Finding the share of Mg replaced by Zn that gives MgCN2 (R-3m) a chosen volume per atom

At which share of Mg replaced by Zn does the volume per atom of MgCN2 (R-3m) come to 10.1 Å³, within 0.1 Å³? We answer this with LDA calculations in SIESTA. We can run the calculation at 0, 33.3, 66.7 and 100 %, and at no other setting.

At 66.7 %, the first run yields 10.3 Å³. Too high. A single run cannot show the direction. The next run is at 0 %. It yields 10.6 Å³. Wrong direction. The next run is at 100 %, on the other side. It returns 10.1 Å³. The target of 10.1 Å³ is met within the tolerance. The search stops here.